Which of 12 crystals that contain arsenic has a mean nearest-neighbour distance of 2.276 Å within 0.030 Å? Mean nearest-neighbour distance is calculated one candidate at a time with PBE+D3(BJ) in CP2K. Already known mean atomic mass per candidate:

```
candidate          mean atomic mass (u)
Ga2In2Bi3As (R3m)                   134
CaCdAsI (Pmm2)                       89
GaIn2As3 (Imm2)                      87
AlB5As3N3 (C2)                       29
Ga4As3P (P-4m2)                      67
GaBAsN (P-6m2)                       42
AlGaBiAs (R3m)                       95
Al2BAs3 (P3m1)                       48
Al3As2N (I-4m2)                      41
Ga5SbAs3P (Cm)                       73
Al2InAs3 (P3m1)                      66
Cu3AsS4 (Pmn2_1)                     49
```

Previous results for crystals that contain arsenic mostly pair a higher mean atomic mass with a larger mean nearest-neighbour distance, and candidates are chosen accordingly. For GaIn2As3, the first candidate, mean nearest-neighbour distance is 2.533 Å. The result is too high, which points to a lower mean atomic mass. The next candidate is therefore Al2InAs3, with a mean atomic mass of 66 u, and it gives 2.485 Å. The value is above the target, so the next candidate has a lower mean atomic mass. This is Al2BAs3 (48 u), which gives 2.265 Å. Close enough to 2.276 Å, so this is the crystal sought.